We look for a crystal among 11 crystals that contain phosphorus with a shear modulus of 45.76 GPa. A result within 0.80 GPa counts. Each candidate is calculated on its own with PET-OMAD-S in UPET. The table below lists the volume per atom of each candidate. These values come from earlier calculations.

| candidate | volume per atom (Å³) |
|---|---|
| Al3In3As2P4 (Cm) | 23.7 |
| AlGaAsP (Pm) | 21.5 |
| ZnBeGeSnP4 (I-4) | 19.6 |
| Al3In2As3P2 (R3m) | 23.9 |
| Al2SbP (R-3m) | 19.1 |
| Ag2SbPS4 (C2/m) | 18.5 |
| Ca4Li4SbAs2P (Fmm2) | 21.4 |
| TaNbAsP (Cm) | 16.3 |
| Mg3SbP (Pmm2) | 25.0 |
| ZnSiAsP (I2_12_12_1) | 20.0 |
| Al2AsP (F-43m) | 21.6 |

The choice was guided by earlier results for crystals that contain phosphorus. In that group, those with a larger volume per atom mostly have a lower shear modulus. For Al3In3As2P4, the first candidate, we get 32.72 GPa. The result is below the target. The next candidate should have a smaller volume per atom. We choose AlGaAsP, at 21.5 Å³. It gives 39.84 GPa. A straight line through the last two results puts the target at a volume per atom of about 19.7 Å³. Of the crystals left, ZnBeGeSnP4 comes closest, at 19.6 Å³. It gives 45.71 GPa. This is within the tolerance. So this crystal is the one, found after three runs.